**Which biaxial strain in the (010) plane yields the wanted density for Si3GeO8 (P2/m)**

Task: find the biaxial strain in the (010) plane at which the density of Si3GeO8 (P2/m) reaches 4.53 g/cm³, within 0.01 g/cm³. Calculations with CHGNet 0.3.0 in the chgnet package answer this. At -2, -1, 0, +1 and +2 % a run is possible, and at no other setting.

A first calculation at 0 % returns 4.66 g/cm³. The value so far is too high. Since stretching a crystal usually lowers its density, the next setting is +1 %. It gives 4.60 g/cm³.

From the last two runs, a linear estimate gives roughly +2.2 %. +2 % is the nearest setting on offer, and it yields 4.53 g/cm³. That meets the target: +2 %, with 4.53 g/cm³, after three runs.